At which biaxial strain in the (11-20) plane does ZrCo6Ge6 (P6/mmm) have a density of 9.255 g/cm³? A deviation of up to 0.020 g/cm³ is accepted. The search uses LDA calculations run in Quantum ESPRESSO. Only the settings -1.6, -0.8, 0, +0.8 and +1.6 % are available for runs.

Run 1: 0 %. Result: 9.056 g/cm³.

The current value is too low. It is known that stretching a crystal usually lowers its density. The next setting is chosen on that basis. The run uses −0.8 %. It gives 9.151 g/cm³.

The last two results define a straight line. It meets the target near −1.68 %. The next run is at −1.6 %, the nearest available setting, and gives 9.246 g/cm³.

The condition is fulfilled. No further runs are needed.

The table that follows records each run of the procedure above in its order of execution.

```
strain (%)  density (g/cm³)
0                     9.056
−0.8                  9.151
−1.6                  9.246
```